This memo sets out a search among 11 crystals that contain tin for an effective hole mass of 1.81 mₑ within 0.07 mₑ, calculating one candidate at a time with PBE in VASP.

The minimum direct gap of each candidate is known from earlier calculations and is listed below.

```
candidate      structure  minimum direct gap (eV)
HfTi2SnO8           Imm2                      1.8
SnSiO4            Pmn2_1                      1.7
Cs2SnPbBr3Cl3         Pm                      1.4
Si4Ge5Sn            Imm2                      0.3
Si4GeSn             Imm2                      0.3
MgGeSn2N4             C2                      0.9
HfSnO4           P-42_1m                      2.4
TiSiSn2O8           C2/m                      1.8
PtSn3S8             R-3m                      1.1
NaSnP             P6_3mc                      1.0
SiSnC2             I-42d                      1.3
```

Among crystals that contain tin, a larger minimum direct gap has generally gone with a larger effective hole mass in earlier results, and the search is steered accordingly.

We began with Cs2SnPbBr3Cl3, which gives 0.21 mₑ. The value falls short of the target. We therefore moved to HfSnO4, whose minimum direct gap is larger at 2.4 eV, and obtained 1.77 mₑ. This crystal meets the requirement, and no further candidates need checking.